**The pressure that gives SiC (zinc blende) a chosen longitudinal speed of sound**

For SiC (zinc blende), the longitudinal speed of sound depends on pressure. The aim is a value of 12.70 km/s, within 0.03 km/s. The calculations are done with PBEsol in Quantum ESPRESSO 7.5. The settings at which a calculation may be performed are restricted to 0, 5, 10 and 20 GPa.

The search begins at 0 GPa. There the value is 12.10 km/s. An end setting was tried first, and the value was too low. The remaining settings all lie on one side of it. Next comes 10 GPa, which gives 12.44 km/s.

Draw a straight line through the last two results. It meets the target near 17.6 GPa. The closest setting is 20 GPa, which gives 12.71 km/s. The target is 12.70 km/s, and this is within the tolerance. We stop here.

Here are all the runs described above. They are listed in the order they were made.

<table>
<tr><th>pressure (GPa)</th><th>longitudinal speed of sound (km/s)</th></tr>
<tr><td>0</td><td>12.10</td></tr>
<tr><td>10</td><td>12.44</td></tr>
<tr><td>20</td><td>12.71</td></tr>
</table>